This entry identifies which of 15 crystals that contain antimony has a Young's modulus of 224.08 GPa, within 8.00 GPa. It calculates the Young's modulus for one candidate at a time with PBEsol in GPAW 26.7.0.

Each candidate already has a calculated mean nearest-neighbour distance from earlier work, listed here:

```
candidate,mean nearest-neighbour distance (Å)
Al3Sb2As (I-4m2),2.5770
AlIn2Sb2P (Cm),2.5310
CaCd2SbP (P3m1),2.7754
CsSbO3 (cubic perovskite),2.2349
AlGa2Sb2As (P3m1),2.5563
MgZn2Al3Sb3Te3 (Cm),2.6414
Al3GaSb4 (P-43m),2.6571
Ca2SbCl (P3m1),2.8679
GaBSbAs (Pmm2),2.2812
GaIn3Sb2As2 (Cm),2.5967
KAg2Sb (Heusler),3.0808
CsRbAgSbCl6 (F-43m),2.8505
HfFe2MoSb2 (R3m),2.4815
Al3SbP2 (P3m1),2.4148
RbMgSb (P4/nmm),3.1715
```

In earlier results for crystals that contain antimony, the Young's modulus is mostly lower when the mean nearest-neighbour distance is larger. The candidates are chosen with this in mind. KAg2Sb comes first and gives 31.70 GPa. The result falls short of the target. The search moves to a smaller mean nearest-neighbour distance and takes GaBSbAs (2.2812 Å), which gives 125.89 GPa. That is too low, so the next candidate has a smaller mean nearest-neighbour distance: CsSbO3, with a mean nearest-neighbour distance of 2.2349 Å. It gives 223.42 GPa. The crystal therefore fits the target, which ends the search.